Out of 10 films that contain caesium, which one has an ionisation energy of 7.295 eV (within 0.100 eV)? To find out, we calculated the ionisation energy for the candidates one after the other, using HSE06@PBE in GPAW. We did not relax the structures in this step. They had already been relaxed with r2SCAN.

Here are the band gaps of all the candidates, as found in earlier calculations.

| candidate | crystal structure | film | band gap (eV) |
|---|---|---|---|
| CsKF2(110) | P4/mmm | 11.4 Å | 6.2 |
| CsI(001) | – | 12 Å, Cs at the surface | 4.8 |
| CsGeCl3(11-20) | R3m | 7.7 Å | 4.1 |
| Cs2SeBr6(111) | Fm-3m | 6.2 Å | 3.0 |
| CsLiS(11-20) | P6_3/mmc | 6.4 Å | 2.8 |
| CsAuO(100) | Cmcm | 11.6 Å | 2.2 |
| Cs2SiF6(110) | Fm-3m | 12.5 Å | 8.5 |
| CsClO3(11-20) | R3m | 6.3 Å | 6.5 |
| Cs2PtBr6(110) | Fm-3m | 11.3 Å | 2.4 |
| CsLuS2(11-20) | R-3m | 8.1 Å | 3.4 |

Earlier results for films that contain caesium show that those with a larger band gap mostly have a higher ionisation energy. We used this to guide which candidate to try.

We started with CsAuO(100), which gives 3.603 eV. This is lower than we want, so we went to CsClO3(11-20), whose band gap of 6.5 eV is larger. We get 7.342 eV. Since this is within the tolerance of the target, we can stop here.